The aim is to find, among 15 crystals that contain manganese, one with a volume per atom of 15.4 Å³, within a tolerance of 0.6 Å³. The calculations use LDA in SIESTA 5.4.2 and are done one candidate at a time. Each candidate's mean atomic mass is known in advance and appears in the table below.

| candidate | structure | mean atomic mass (u) |
|---|---|---|
| MnCoNi2B4 | Pm | 34.31 |
| Mn2CrSi | Heusler | 47.49 |
| BaMnPb2 | I4/mmm | 151.67 |
| Mn2InAu | P4/mmm | 105.42 |
| MnZnCdSe3 | Imm2 | 78.27 |
| MnSnO3 | R-3 | 44.33 |
| MnRhS4 | P2_1/c | 47.68 |
| TaMnAl10 | P312 | 42.14 |
| Mn3Pd | Pmm2 | 67.81 |
| TiMnIrGe | F-43m | 91.91 |
| Mn4Te3Se | Pm-3m | 85.19 |
| Mn2ZnAu | P4/mmm | 93.06 |
| MnBe2Co | Heusler | 32.97 |
| CaMnO3 | Pnma | 28.60 |
| V2MnCrO7 | C2 | 29.16 |

For crystals that contain manganese, earlier results suggest that a higher mean atomic mass usually comes with a larger volume per atom, and the search follows this.

We start with CaMnO3. Its volume per atom is 9.9 Å³. Too low. Moving to a higher mean atomic mass, the search takes MnRhS4, at 47.68 u, which returns 13.7 Å³. The value lies below the target. The next candidate, Mn3Pd, has a higher mean atomic mass of 67.81 u and yields 11.1 Å³. This did not go as the rule of thumb suggested: Mn3Pd is further from the target. The mean atomic mass is only part of the picture, so we continue. Since the value falls short of the target, Mn2ZnAu was taken next because of its higher mean atomic mass of 93.06 u. The result is 13.7 Å³. A linear estimate from the last two results points to a mean atomic mass of about 109.57 u. The closest candidate left is Mn2InAu, at 105.42 u. It gives 15.5 Å³. The search therefore ends with this crystal.